# Screening films with (0001) faces for a target surface energy

We sought, among 9 films with (0001) faces, a crystal with a surface energy of 2.241 J/m² to within 0.070 J/m². Candidates were calculated one after another with PET-MAD-S 1.6 using UPET. Values of the mean nearest-neighbour distance from earlier calculations are collected for all candidates in the following table.

```
candidate,crystal structure,film,mean nearest-neighbour distance (Å)
CuAu2(0001),P-3m1,13.4 Å,2.65
MoSi2(0001),P6_222,6.6 Å,2.53
Au(0001),P6_3/mmc,16.7 Å,2.92
HfSn2(0001),P6_222,10.1 Å,2.97
IrRu(0001),P-3m1,8.6 Å,2.62
NaBi3(0001),P6_3/mmc,8.4 Å,3.34
TaSi2(0001),P6_222,13.1 Å,2.55
W2Mo5(0001),R-3m,6.3 Å,2.60
GeSb2Te4(0001),R-3m,12.9 Å,2.98
```

The choice of candidates was guided by earlier results for films with (0001) faces, in which a larger mean nearest-neighbour distance mostly goes with a lower surface energy. The first candidate, CuAu2(0001), gives a surface energy of 0.676 J/m². As the result falls short of the target, we turned to a crystal with a smaller mean nearest-neighbour distance, namely TaSi2(0001) (2.55 Å), which yields 2.247 J/m². With the tolerance met, this crystal is identified as the one sought.